**Finding a crystal with a chosen refractive index among crystals of space group R3**

Out of 11 crystals of space group R3, I looked for one with a refractive index of 2.084, within 0.030. Each candidate was calculated in turn using PBE in the unnamed plane-wave code. The following table shows the band gap of each candidate, which was obtained in earlier calculations.

\begin{tabular}{lr}
\hline
candidate & band gap (eV) \\
\hline
AlB2N3 & 4.953 \\
Al3GaS6 & 1.861 \\
Sc3Al2GaN6 & 2.731 \\
K3SI & 1.770 \\
Li3SI & 3.545 \\
Sc3Ga2InN6 & 1.778 \\
Sc3GaIn2N6 & 1.575 \\
AlGa2N3 & 2.405 \\
Li2ZrTeO6 & 2.839 \\
Mg2ZrTiS6 & 1.097 \\
Sc2AlN3 & 1.815 \\
\hline
\end{tabular}

The choice of candidates was guided by earlier results for crystals of space group R3, in which a larger band gap is mostly accompanied by a lower refractive index.

1. I began with Sc3GaIn2N6, which gives 2.626.
2. The value is above the target, so the next candidate has a larger band gap. This is Li2ZrTeO6 (2.839 eV), which gives 2.098.

This is close enough to 2.084 to meet the tolerance, so this crystal is the one that was wanted.